Finding the biaxial strain in the (110) plane that gives Ce2SiSnO8 (I-4m2) a target strain normal to the plane

Target: a strain normal to the plane of 2.6 % for Ce2SiSnO8 (I-4m2), within 0.3 %. The biaxial strain in the (110) plane is varied. Runs use PBE in VASP 6.6.1. Runs are available only at -2, -1, +1 and +2 %.

The search starts at -1 %. The result is 1.4 %.

Current value: too low. It is known that a crystal that is stretched in a plane usually gets thinner across it. That points to -2 %, which gives 2.8 %.

This is within the tolerance. The search ends.

For exactly 2.6 %, interpolation between runs gives about -1.86 %.